The task is to identify which of 11 point defects in crystals that contain hafnium has a change in volume per atom of 3.3 %, within 0.1 %. The change in volume per atom is calculated with r2SCAN+D3(BJ) in VASP, one candidate at a time. For each candidate, the distance to the site's neighbours is available from earlier calculations. The values are as follows.

```
candidate	crystal structure	defect	mean distance to neighbours (Å)
ZrHf3S8	C2/m	12.5% As	2.706
HfTi4Se5S5	P3m1	20% As	2.595
HfTaSnSe6	P3m1	Bi-doped, cell of 36 atoms	2.795
ZrHf2TiSe8	P-3m1	3.12% Bi	3.042
HfSiTe	P4/nmm	12.5% Zr	2.855
ZrHfTeS3	P3m1	Ta-doped, cell of 24 atoms	2.503
Hf3SeS5	P3m1	As-doped, cell of 36 atoms	2.637
HfPtSe2S2	Pm	Sb-doped, cell of 24 atoms	2.941
ZrHf2Se3S3	P3m1	12.5% Nb	2.572
Hf2PtS6	P-3m1	I-doped, cell of 36 atoms	2.921
HfTe2	CdI2 type	La-doped, cell of 27 atoms	3.113
```

Among point defects in crystals that contain hafnium, a larger distance to the site's neighbours has in earlier results mostly gone with a larger change in volume per atom, and the selection is guided accordingly. ZrHf2Se3S3 with 12.5% Nb is calculated first. Its change in volume per atom is −0.9 %. Since the result is too low, the search moves to a larger distance to the site's neighbours. The candidate La-doped HfTe2, whose distance to the site's neighbours is 3.113 Å, gives 3.3 %. This crystal therefore meets the target of 3.3 %, and the search concludes after two runs.